The aim is a change in volume per atom of −1.411 % for TaPb2BiO6 (P4/mmm), within 0.200 %, by changing the pressure. Each setting was calculated with PBEsol, using VASP. Keep in mind that we can only run the calculations at 2, 4, 6 and 8 GPa, so the answer has to be one of those settings.

At 6 GPa, the starting point, the result is −4.097 %. That is too low, and one run alone does not tell which way to go, so the second run is at 2 GPa. It gives −1.496 %. So 2 GPa does it, with −1.496 % against a target of −1.411 %. In total the search needed two runs.